# Searching crystals of two elements for a given Young's modulus

We are looking among 14 crystals of two elements for one with a Young's modulus of 121.5 GPa, give or take 10.0 GPa. Each candidate is calculated separately with rVV10 in VASP.

We already have the mean nearest-neighbour distance for all candidates from earlier calculations. Here they are.

| candidate | structure | mean nearest-neighbour distance (Å) |
|---|---|---|
| NiSi2 | fluorite | 2.3730 |
| PbSe | I4/mmm | 3.1221 |
| SnO | rock salt | 2.5749 |
| PdTe2 | Pa-3 | 2.8056 |
| InAg3 | Cu3Au type | 3.0160 |
| SnO2 | I4_1/amd | 2.0920 |
| MnI2 | C2/m | 2.9144 |
| LaN | rock salt | 2.6712 |
| GeTe | R3m | 2.8801 |
| CdI2 | CdI2 type | 3.0511 |
| ZrC | rock salt | 2.3708 |
| SnTe | Pnma | 3.0195 |
| HfC | rock salt | 2.3393 |
| SnSe | Pnma | 2.8226 |

Among crystals of two elements, a larger mean nearest-neighbour distance has mostly gone with a lower Young's modulus in earlier results. That guides which candidate we try.

The first candidate is SnO, and its Young's modulus comes out as 73.8 GPa. The result falls short, so we pick NiSi2, whose mean nearest-neighbour distance is smaller at 2.3730 Å. We get 116.6 GPa. So this crystal is the one we were looking for.